Selecting from crystals of space group P3m1 that contain oxygen by elastic constant C44

The search covers 8 crystals of space group P3m1 that contain oxygen. For each candidate, the unnamed code calculates the elastic constant C44 with rVV10. The target is 4.2 GPa, with a tolerance of 1.0 GPa. The following table lists the mean nearest-neighbour distance of each candidate. These values come from earlier calculations.

```
candidate,mean nearest-neighbour distance (Å)
W2MoO6,2.0626
ZnGe2SnO5,2.0532
Pt4SeS3O4,2.2626
HfZnGe2O5,2.0463
PtSO,2.2480
PtTeO,2.4581
Pt4Se3SO4,2.2933
PtSeO,2.3255
```

In earlier results for crystals of space group P3m1 that contain oxygen, the mean nearest-neighbour distance and the elastic constant C44 mostly rise together. Candidates with a larger mean nearest-neighbour distance are therefore expected to have a higher elastic constant C44. This guides the choice.

Candidate one is PtSeO. It yields 33.7 GPa. The value is too high. HfZnGe2O5 is calculated next, because its mean nearest-neighbour distance of 2.0463 Å is smaller. The result is 2.9 GPa. The last two results define a straight line in mean nearest-neighbour distance. This line meets the target near 2.0581 Å. W2MoO6 is nearest to that, at 2.0626 Å, and gives 13.6 GPa. The value exceeds the target. A crystal with a smaller mean nearest-neighbour distance is chosen next: ZnGe2SnO5, at 2.0532 Å. It gives 4.1 GPa. The target of 4.2 GPa is met by ZnGe2SnO5, with 4.1 GPa.